Using PBE in SIESTA, I calculated the mean nearest-neighbour distance for one candidate at a time, to find which of 15 crystals of space group Pmmm reaches 2.473 Å within 0.030 Å. For all candidates the mean atomic mass was already available, as follows:

| candidate | mean atomic mass (u) |
|---|---|
| Ti2ZnSn | 69.96 |
| CoNiIrMo | 101.45 |
| Hf2NbVSi4 | 76.65 |
| Cs2SnPbI3Cl3 | 107.88 |
| HfSi2SnS8 | 50.82 |
| Mg3SnTe2Se2 | 75.60 |
| CoCu3 | 62.39 |
| InNiAu2 | 141.86 |
| HfSi2SnSe8 | 82.09 |
| Ti3TaSi4 | 54.61 |
| HfNb3Si4 | 71.19 |
| HfSi2SnO8 | 40.11 |
| Zr2HfTaGe4 | 104.05 |
| CsGeI2Br | 107.85 |
| CoNiIrW | 123.42 |

Earlier results for crystals of space group Pmmm show that those with a higher mean atomic mass mostly have a larger mean nearest-neighbour distance. I used this to guide the choice of candidates.

I began with HfSi2SnSe8, whose mean nearest-neighbour distance came out as 2.547 Å. That is too high, so I took a crystal with a lower mean atomic mass next: Mg3SnTe2Se2, with a mean atomic mass of 75.60 u. It gave 2.908 Å. With Mg3SnTe2Se2 the result moved the wrong way, contrary to expectation from the mean atomic mass. Other factors evidently play a part, and I carried on with the search. As the value was too high, I moved to HfSi2SnO8, whose mean atomic mass of 40.11 u is lower. It gave 1.912 Å. A linear estimate from the last two results gives a mean atomic mass of about 60.10 u. The closest remaining candidate is CoCu3, with 62.39 u, which gave 2.492 Å. This is the crystal I was looking for, so the search ends here.